# MgAg (CsCl type): reaching a set Drude plasma energy by adjusting pressure

The aim of this search is the pressure that brings the Drude plasma energy of MgAg (CsCl type) to 8.75 eV within 0.02 eV. All runs use PBEsol in SIESTA 5.4.2. For this question I am limited to the settings 0, 5, 10 and 15 GPa, and I cannot place runs between them.

I started at 0 GPa, which gives 8.57 eV.

First run: extreme setting, value too low. Remaining settings lie on one side. Run at 10 GPa gives 8.89 eV.

On a linear estimate through the last two runs, the target lies at about 5.6 GPa. I used 5 GPa, the nearest available, and obtained 8.74 eV.

This is within the tolerance, so I stopped the search after three runs.